The target is a lattice parameter c of 9.05 Å for LaInPd2 (P6_3/mmc), within 0.03 Å. The corresponding pressure is located by a sequence of PBEsol calculations in CP2K. Calculations can be carried out only at 0, 2, 4 and 8 GPa.

The first run, at 0 GPa, gives 9.27 Å. The current value is too high. It is known that pressure usually shortens the lattice parameters. The search therefore moves to 2 GPa, which yields 9.19 Å. A linear estimate from the last two runs gives about 5.5 GPa. Since 4 GPa is the nearest available setting, it is used next, yielding 9.11 Å. The change was in the right direction but insufficient, so the next run is made further on, at 8 GPa. It yields 8.98 Å. The search ends without a suitable setting. Although 9.05 Å lies between the results for the adjacent settings 4 GPa and 8 GPa, both fall outside the tolerance. The nearer result is that for 4 GPa, 9.11 Å, and a straight line between the two reaches the target at about 5.8 GPa.